The question here is which pressure gives V2ZnO6 (C2/m) a density of 4.61 g/cm³, within 0.02 g/cm³. We calculate the density with r2SCAN, using VASP 6.6.1. We can only run the calculations at 0, 2, 4, 6 and 8 GPa.

We start at 6 GPa and obtain 4.68 g/cm³. The current value is too high, and pressure raises the density. The next setting is therefore 2 GPa. It returns 4.54 g/cm³.

A straight line through the last two runs reaches the target at about 4.0 GPa. The nearest available setting is 4 GPa, which gives 4.61 g/cm³. The result falls within the tolerance, so no further run is needed.